Determination of the strain along [0001] under uniaxial stress required for a given density of Si5SnC6 (P3m1)

The question is at which strain along [0001] under uniaxial stress the density of Si5SnC6 (P3m1) reaches 3.96 g/cm³, within 0.01 g/cm³. It is answered by calculations with MACE-MPA-0 in MACE 0.3.16. At settings other than 0, +1.5, +3 and +4.5 %, no runs could be done.

The first run, at 0 %, gives 4.00 g/cm³.

The current result is too high, and stretching a crystal usually lowers its density. This fixes the side on which the next setting is chosen. At +1.5 % the calculation gives 3.96 g/cm³. This lies within the tolerance, and the search ends after two runs.